The question is which of 9 sheets that contain sulfur has an electron affinity of 3.8 eV, within 0.1 eV. We calculate the electron affinity with rSCAN in GPAW, one candidate at a time. Before these calculations, the structures had already been relaxed with r2SCAN.

Earlier calculations already give the band gap for every candidate. These values are collected here.

| candidate | band gap (eV) |
|---|---|
| In3TeSeS | 1.83 |
| ZrS2 | 1.56 |
| Zr2Se3S | 0.92 |
| In2SeS | 2.02 |
| PtSnSe2S2 | 1.46 |
| NbS2Cl2 | 1.94 |
| Al3TeSeS | 2.12 |
| NbS2I2 | 1.73 |
| VReS4 | 1.15 |

Among sheets that contain sulfur, a larger band gap has mostly gone together with a smaller electron affinity in earlier results. That trend helps decide which candidate to try next.

1. A first run for PtSnSe2S2 yields 4.9 eV.
2. That is too high, so the next candidate should have a larger band gap. We chose Al3TeSeS, whose band gap is 2.12 eV, and it gives 3.8 eV.

This crystal is the one we were looking for, so the search stops here.